Among 8 crystals of space group Im-3, one with a bulk modulus of 81 GPa (tolerance 2 GPa) is sought. Each candidate is calculated in turn at the PBEsol level in the unnamed code.

Values of volume per atom for each candidate, from earlier calculations, are listed below.

```
candidate  volume per atom (Å³)
FeSb3                     23.13
IrP3                      16.06
RhSb3                     24.72
IrSb3                     24.95
CoSb3                     22.67
IrBi3                     28.25
PdSb3                     26.16
IrAs3                     19.08
```

Earlier results for crystals of space group Im-3 show that those with a larger volume per atom mostly have a lower bulk modulus. This guides the choice of candidates.

The search starts with IrAs3, which gives 144 GPa. The result exceeds the target. The next candidate has a larger volume per atom: PdSb3 (26.16 Å³), which gives 80 GPa. This crystal is the one sought, and the search ends.